The task is to find the biaxial strain in the (010) plane that brings the density of CoNiSi2 (Pmc2_1) to 5.93 g/cm³, within 0.01 g/cm³. Each run is a calculation with PBE in VASP. Only the settings -1.5, 0, +1.5 and +3 % can be computed. Values between them are not available.

The first run, at 0 %, gives 6.03 g/cm³. So far the result is too high. It is known that stretching a crystal usually lowers its density. The search therefore moves to +1.5 %. The value there is 5.93 g/cm³. The result is close enough to 5.93 g/cm³. The search is complete after two runs.